Among 13 crystals that contain zinc, a crystal with a maximum zone-centre phonon frequency without LO shift of 207.6 cm⁻¹ within 20.0 cm⁻¹ is sought. The maximum zone-centre phonon frequency without LO shift is obtained for one candidate after another from PET-OMat-S calculations in UPET. The table below lists the mean nearest-neighbour distance of each candidate, as known from earlier calculations.

| candidate | structure | mean nearest-neighbour distance (Å) |
|---|---|---|
| ZnFeCo2 | P4/mmm | 2.45 |
| Zn2BeSe2S | P3m1 | 2.33 |
| Zn2SnTe2Se | P-3m1 | 2.88 |
| Zn2CdCuO4 | P3m1 | 2.02 |
| ZnSiSbP | Pmm2 | 2.42 |
| ZnPb2Te2Se | P3m1 | 2.91 |
| Zn3HgTe3Se | R3m | 2.66 |
| ZnNi4Pb | P-6m2 | 2.45 |
| ZnCrSe2 | P3m1 | 2.49 |
| Mn2Zn4FePt | Pmmm | 2.66 |
| ZnSnSeS | P3m1 | 2.53 |
| ZrZnAl2N4 | Pm | 1.94 |
| ZnCd3Se4 | P3m1 | 2.61 |

Previous results for crystals that contain zinc suggest that a larger mean nearest-neighbour distance is mostly accompanied by a lower maximum zone-centre phonon frequency without LO shift. The next candidate is chosen on this basis.

The search begins with Zn2SnTe2Se. Its maximum zone-centre phonon frequency without LO shift is calculated as 146.9 cm⁻¹.

Since the result falls short of the target, the next candidate should have a smaller mean nearest-neighbour distance. This is Zn3HgTe3Se (2.66 Å), which gives 184.6 cm⁻¹.

The linear estimate based on the last two results corresponds to a mean nearest-neighbour distance of approximately 2.53 Å. The next candidate is therefore ZnSnSeS, with 2.53 Å, which gives 276.1 cm⁻¹.

Using a linear estimate from the last two results, the target corresponds to a mean nearest-neighbour distance of about 2.63 Å. ZnCd3Se4 is closest with 2.61 Å, and its calculation yields 207.9 cm⁻¹.

The crystal sought has thus been found after four runs.